The aim is to find, among 13 crystals of three elements, one with a band gap of 2.4 eV within 0.2 eV. Candidates are calculated one after the other with r2SCAN+D3(BJ)-ATM in the unnamed code. Before these calculations, all structures had been relaxed with PBEsol.

Each candidate's mean atomic mass is known beforehand and is given here.

\begin{tabular}{lrr}
\hline
candidate & structure & mean atomic mass (u) \\
\hline
MgSiN2 & Pna2\_1 & 20.10 \\
LaPt2Si2 & I4/mmm & 117.05 \\
TaNbSe8 & P422 & 90.56 \\
Na2Ag3Cl5 & C2/m & 54.68 \\
GaInSb2 & Cm & 107.02 \\
Y3AlO6 & Cm & 38.97 \\
Si4GeC3 & Pm & 27.63 \\
TiWO4 & Imm2 & 49.28 \\
RuWO4 & P-42\_1m & 58.15 \\
TaInN2 & P3m1 & 80.95 \\
NaBiS2 & R-3m & 74.02 \\
Sc3GaN4 & R-3m & 32.58 \\
Si2GeN4 & Pm & 26.40 \\
\hline
\end{tabular}

Earlier results for crystals of three elements show that those with a higher mean atomic mass mostly have a smaller band gap. This trend guides the choice of candidates.

1. For the first candidate, NaBiS2, the band gap comes out as 1.8 eV.
2. The result falls short of the target. The next candidate therefore has a lower mean atomic mass: Na2Ag3Cl5 (54.68 u), which gives 2.3 eV.

With a result inside the tolerance, this is the crystal sought, found after two runs.